Which biaxial strain in the (111) plane brings the density of Si (diamond) to 2.33 g/cm³? We accept results within 0.01 g/cm³. Each run is done with Quantum ESPRESSO 7.5 at the revPBE level. Runs can be done at -1.5, 0, +1.5 and +3 % and nowhere else. Any answer has to come from one of these settings.

Run 1 is at 0 % and gives 2.27 g/cm³. The last result is too low. The relevant physics is that stretching a crystal usually lowers its density. -1.5 % lies on the side this suggests. Its result is 2.33 g/cm³. The result falls within the tolerance. The search is done, with two runs in total.